**Which pressure gives YNbO4 (Cmmm) the minimum direct gap we want?**

For YNbO4 (Cmmm), which pressure gives a minimum direct gap of 5.189 eV, within 0.004 eV? I find out by running PBE0@PBE calculations in GPAW 26.7.0. For the structures themselves I relied on a prior relaxation with PBE. I can only run the calculations at 0, 2.5, 5 and 7.5 GPa, so the answer must be picked from these settings.

I begin with 2.5 GPa, which yields 5.159 eV.

The result falls short of the target, and a single run gives no direction. I therefore try 5 GPa, which yields 5.186 eV.

That is close enough to 5.189 eV, and the search ends.